The target is a density of 2.36 g/cm³ for SiO2 (P6_3/mmc), within 0.04 g/cm³, and the setting to find is the share of Si replaced by Ge. The runs used PBE in Quantum ESPRESSO. Settings other than 0, 25, 50, 75 and 100 % cannot be run.

Run one, at 100 %: 2.71 g/cm³. With the first run at the limit of the range giving a value that was too high, every remaining setting lies on one side of it. Next in line was 50 %, which gave 2.37 g/cm³. This meets the target of 2.36 g/cm³ within the tolerance, and the search stops after two runs.